Among 10 crystals that contain barium, one with an electronic permittivity of 3.70, within 0.10, was sought by calculating candidates in sequence with VASP 6.6.1 and PBEsol.

The table below lists the minimum direct gap of each candidate, taken from earlier calculations.

| candidate | minimum direct gap (eV) |
|---|---|
| BaSrTe2 (R-3m) | 2.01 |
| BaNa2SiSe4 (I-42m) | 2.17 |
| KBaNbSnO6 (F-43m) | 3.23 |
| Ba2LaNbO6 (C2/m) | 3.25 |
| Ba2NaIO6 (Fm-3m) | 2.45 |
| Ba2GeO4 (I4/mmm) | 2.95 |
| BaSrCl4 (P4/mmm) | 5.03 |
| BaMoO4 (I4_1/a) | 4.02 |
| Ba2LaTaO6 (C2/m) | 3.76 |
| Ba2TaSbO6 (R-3) | 1.67 |

For crystals that contain barium, earlier results indicate that the electronic permittivity is mostly lower where the minimum direct gap is larger. I chose the candidates accordingly.

1. I began with Ba2LaTaO6, which gave 4.74.
2. To bring the value down, I chose BaSrCl4, whose minimum direct gap is larger at 5.03 eV. Its result was 3.02.
3. To bring the value up, I chose BaMoO4, whose minimum direct gap is smaller at 4.02 eV. Its result was 3.68.

That places the crystal within the tolerance, and the search among the candidates ended there.